## Search over biaxial strain in the (0001) plane for a given density in Li8VO6 (R-3)

Calculations with PBE in VASP 6.6.1 serve to determine the biaxial strain in the (0001) plane at which Li8VO6 (R-3) reaches a density of 2.77 g/cm³, within 0.01 g/cm³. The accessible settings are limited to -2, -1, 0, +1 and +2 %, and no intermediate values can be run.

The first run, at 0 %, gives 2.70 g/cm³.

It is known that stretching a crystal usually lowers its density. With the current value too low, the search moves to -2 %, and the run returns 2.77 g/cm³. Here the result falls within the tolerance, which concludes the search.